Using UPET with PET-MAD-S 1.6, we determined which share of As replaced by N brings the mean nearest-neighbour distance of Al2Ga3InAs6 (P31m) to 2.0281 Å, allowing a deviation of 0.0200 Å. Runs are available at 0, 33.3, 66.7, 83.3 and 100 % and at no other settings.

At 83.3 %, the calculated value is 1.9900 Å. Since the first value is below the target and its dependence on the setting is not yet known, a second run at 33.3 % was made. The result is 2.1345 Å. From the last two runs, a linear estimate puts the target at approximately 70 %. At 66.7 %, the closest available setting, the value is 2.0408 Å. As this falls within the tolerance, the search stops, having taken three runs in total.